For SiO2 (rutile), which strain along [100] under uniaxial stress gives a volume per atom of 7.768 Å³, within 0.006 Å³? We answer this with calculations in VASP, using SCAN. The choice of settings is limited to -3, -2, -1 and 0 %, and no further values can be calculated.

The first run, at -1 %, gives 7.731 Å³. The current value is too low. It is known that stretching a crystal usually gives it more volume, so the appropriate next step is 0 %, for which the value is 7.767 Å³. This is within the tolerance of the target, and the search is complete.